The question was which pressure gave V5CN4 (R-3m) a volume per atom of 8.43 Å³, within 0.01 Å³. It was answered with calculations using PET-MAD-S 1.6 in UPET. Runs were possible only at the following settings: 0, 3, 6 and 9 GPa.

Starting at 0 GPa, the calculated value was 8.70 Å³.

The run left the value too high. As pressure lowers the volume per atom, the setting was moved to 3 GPa, and the result was 8.61 Å³.

From the last two runs, a linear estimate placed the target near 9.0 GPa. The nearest available setting, 9 GPa, gave 8.43 Å³.

This value was accepted as within the tolerance, which ended the search.